Among 9 crystals that contain lead, we seek a crystal whose maximum zone-centre phonon frequency without LO shift equals 138.59 cm⁻¹ to within 5.00 cm⁻¹. Candidates are calculated one after the other with PET-MAD-S 1.6, using UPET. Earlier calculations provide the mean nearest-neighbour distance for all candidates. These values are collected below.

| candidate | structure | mean nearest-neighbour distance (Å) |
|---|---|---|
| Ge7SnPb4 | Cm | 2.6313 |
| CsRbPb2Cl6 | P4/mmm | 3.0546 |
| LiPbAs | P4_2/mmc | 2.6273 |
| BaMg2Pb | P4/mmm | 3.3433 |
| Pb4Se3S | Pmmm | 3.0471 |
| Sn2Pb3Te3Se2 | I4mm | 3.0793 |
| Pb8Te7Se | C2/m | 3.2267 |
| Cs2CdPbI6 | Fm-3m | 3.2668 |
| La2Au2GePb | P3m1 | 2.8986 |

Among crystals that contain lead, a larger mean nearest-neighbour distance has mostly gone with a lower maximum zone-centre phonon frequency without LO shift in earlier results, and the choice is made accordingly. The first calculation, for Pb8Te7Se, yields a maximum zone-centre phonon frequency without LO shift of 124.46 cm⁻¹. The value lies below the target. Choosing a smaller mean nearest-neighbour distance, the next candidate is Sn2Pb3Te3Se2 at 3.0793 Å, giving 138.14 cm⁻¹. Since this crystal matches the target of 138.59 cm⁻¹, the search concludes with it.